This section looks for an electronic permittivity of 8.476, within 0.200, among 10 crystals that contain sulfur. We compute the electronic permittivity of each candidate separately, with PBE in Quantum ESPRESSO 7.5. The table below gives the band gap of every candidate. These values come from earlier calculations.

```
candidate,band gap (eV)
Li2S (antifluorite),3.4
B2TeS2 (I4_1md),1.8
Cs2Na2TeS (P2_1/m),2.1
ScTlS2 (P6_3/mmc),0.9
CdZnS2 (P-4m2),1.3
Cs2S (antifluorite),2.0
Sc2CdS4 (I-4),2.4
MgS (rock salt),2.8
SiS2 (I-42d),3.3
CaS (zinc blende),3.7
```

The choice follows a trend seen in earlier results for crystals that contain sulfur. Those with a larger band gap mostly have a lower electronic permittivity.

For Cs2S, the first candidate, the electronic permittivity is 3.464. The result is too low. We turn to a smaller band gap and choose ScTlS2 (0.9 eV). It yields 8.576. This is the crystal that was sought.